For Al2SbAs (C222), which strain along [100] under uniaxial stress gives a band gap of 1.723 eV, within 0.008 eV? I find out by running HSE06@PBE calculations in GPAW. The crystal structures come from an earlier relaxation with PBEsol. You can choose among -4.5, -3, -1.5 and 0 %, since these are the settings at which runs can be done.

The first calculation is at -4.5 %. It gives 1.445 eV. Too low on the first run, at a setting that cannot be pushed further: so the remaining candidates all lie on one side. The next run uses -1.5 % and gives 1.698 eV. I moved in the right direction but fell short, so the next run is at 0 %, further on. It gives 1.718 eV. That is within the tolerance, which ends the search.